Which of 9 films that contain silicon has an ionisation energy of 8.014 eV, within 0.100 eV? The ionisation energy is calculated for one candidate at a time with HSE06 in the unnamed plane-wave code. All calculations use structures relaxed beforehand with r2SCAN.

Earlier calculations give the following values of band gap for the candidates.

```
candidate         crystal structure             film  band gap (eV)
Si6GeC(11-20)                   R3m            3.7 Å            1.1
ThHfSi2O8(100)                I-4m2            3.4 Å            5.2
MgGa2SiN4(100)                I-42m            6.8 Å            0.7
Zr2TaSiC4(11-20)               P3m1            6.8 Å            0.4
Cu2SiTe3(100)                  Imm2            4.2 Å            1.5
CuSiAsS(11-20)                  R3m            9.4 Å            1.0
Si5C3(11-20)                   P3m1            6.3 Å            0.2
Si2GeSn(11-20)                  R3m  8.3 Å, H-capped            1.8
BaSrSi4(110)                 C222_1           20.0 Å            0.3
```

In earlier results for films that contain silicon, those with a larger band gap were mostly the ones with a higher ionisation energy. This is used to pick the next candidate. Starting with Zr2TaSiC4(11-20), the calculation gives 3.507 eV. The next candidate, ThHfSi2O8(100), has a larger band gap (5.2 eV), as the last result was too low. It gives 8.020 eV. The target of 8.014 eV is met within the tolerance by this crystal, and no further candidates are needed.